A value of the biaxial strain in the (0001) plane is looked for at which the density of TaW2N3 (R32) lies within 0.03 g/cm³ of 15.45 g/cm³. The calculations are done in VASP with r2SCAN. Runs are restricted to a fixed set of settings, namely 0, +1, +2 and +3 %.

At +3 %, the first run gives 15.06 g/cm³.

The result obtained so far is too low. This can be corrected by using the fact that stretching a crystal usually lowers its density. On that basis +2 % is chosen, giving 15.27 g/cm³.

If a straight line is drawn through the last two results, the target is reached at about +1.1 %. The run is made at the nearest available setting, +1 %, and gives 15.47 g/cm³.

The result is close enough to the target, 15.45 g/cm³, and no further runs are needed. In total, three runs were made.